Among 11 crystals that contain fluorine, we seek one with a band gap of 8.06 eV within 0.30 eV. The band gap is calculated for one candidate at a time with HSE06@PBE in GPAW. All calculations were performed on structures previously relaxed at the PBEsol level. The table below lists the previously known mean atomic mass of each candidate.

```
candidate            mean atomic mass (u)
SrClF (P4/nmm)                         47
LiNbF6 (R-3)                           27
Ag2PtF6 (P-3m1)                        58
NaHF2 (I4/mcm)                         15
Cs4Sn3PbF12 (Im-3m)                    66
K2ClF (P4/mmm)                         33
Na8Tl2Br2Cl3F5 (Pm)                    48
KBiF6 (P4_2/mcm)                       45
CsTlF2 (P4/mmm)                        94
LiYF4 (I4_1/a)                         29
Ba4I3ClF4 (I4mm)                       87
```

The choice of the next candidate is informed by earlier results for crystals that contain fluorine, in which the band gap tends to be smaller where the mean atomic mass is higher. For the first candidate, Ag2PtF6, the calculation yields 3.84 eV. The value lies below the target. The next candidate, LiNbF6, has a lower mean atomic mass of 27 u and gives 8.10 eV. Accordingly, this is the crystal in question, and the search ends here.